At which pressure does the lattice parameter a of Na2Se (antifluorite) reach 6.6222 Å, within 0.0100 Å? Calculations with PET-OMat-S in UPET answer this. No settings other than 0, 1, 2 and 3 GPa are available for runs.

A first run at 0 GPa yields 6.8552 Å. So far the result is too high, and because pressure usually shortens the lattice parameters, the search moves to 1 GPa: 6.7571 Å. The last two runs, joined by a straight line, put the target at about 2.4 GPa. The run at 2 GPa, nearest available, gives 6.6887 Å. A linear estimate through the last two results gives about 3.0 GPa. Nearest available is 3 GPa: 6.6189 Å. This is within the tolerance. The search is complete after four runs.